Calculations with PBEsol, performed in VASP, are used to locate the strain along [010] under uniaxial stress at which Si2GeSnO8 (Pmmm) has a band gap of 2.248 eV, within 0.007 eV. Within this study, a crystal can be computed at 0, +0.5, +1 and +1.5 % only.

An initial run is made at +1.5 %, and it gives 2.196 eV.
With the extreme setting of the first run giving too low a result, every remaining candidate lay on a single side of it. Of these, +1 % was tried next, and the calculation returned 2.229 eV.
A linear estimate from the two most recent results points to roughly +0.71 %. The closest setting that can be used is +0.5 %, and it yields 2.263 eV.
This search finds no suitable setting. The results for the neighbouring settings +0.5 % and +1 % enclose 2.248 eV, though neither comes within the tolerance. The nearer result belongs to +0.5 %, at 2.263 eV, and a linear interpolation between the pair meets the target at about +0.72 %.